The biaxial strain in the (001) plane required for a prescribed mean nearest-neighbour distance in SiO2 (rutile)

For SiO2 (rutile), I determine with BKS calculations in LAMMPS the biaxial strain in the (001) plane at which the mean nearest-neighbour distance comes to 1.7514 Å within 0.0004 Å. Calculations were feasible at 0, +0.8, +1.6 and +2.4 % and at no other setting.

I begin at +2.4 %, where I find 1.7455 Å. I began at an extreme of the setting range and obtained a value below the target. That left settings on one side only, and I continued with +1.6 %, which yielded 1.7488 Å. From a linear estimate based on the last two runs, I expect the target near +0.97 %. I run the closest available setting, +0.8 %, and obtain 1.7517 Å. The result agrees with 1.7514 Å within the tolerance, which concluded the search. In total I made three runs.